## The maximum zone-centre phonon frequency without LO shift of SnO (single layer) as a function of biaxial strain in its plane: work so far

We want to find the biaxial strain in its plane at which the maximum zone-centre phonon frequency without LO shift of SnO (single layer) comes to 514 cm⁻¹, to within 2 cm⁻¹, using PBE calculations in VASP 6.6.1. The available settings are -2, -1, 0, +1 and +2 %, and any answer must come from this list.

The search begins at +2 %, with a result of 486 cm⁻¹. The first run already used the setting at the end of the range, and its value came out too low. Only settings on one side remain, so the next run used +1 %, which gave 496 cm⁻¹. From a linear estimate through the last two points, the target lies near -0.8 %. We ran the closest available setting, -1 %, and obtained 514 cm⁻¹. That result falls inside the tolerance, and the search ends after three runs.